Pressure required for a given mean nearest-neighbour distance in Al4CuPt (Cmmm)

Target: mean nearest-neighbour distance of Al4CuPt (Cmmm) equal to 2.473 Å, within 0.004 Å. The pressure needed is found from PBEsol calculations in VASP 6.6.1. Runs are possible only at the following settings: 0, 3, 6, 9 and 12 GPa.

A first run at 0 GPa gives 2.522 Å. Result so far: too high. It is known that pressure usually brings the atoms closer together. Accordingly, 6 GPa was run next and gave 2.481 Å.

Right direction, too short a step. A run further on, at 9 GPa, gives 2.463 Å. The target of 2.473 Å is bracketed by the results for 6 GPa and 9 GPa, and these settings are neighbours, but both results are outside the tolerance. The search therefore ends without a setting. The closest result is 2.481 Å, obtained with 6 GPa. A straight line between the two results gives about 7.3 GPa.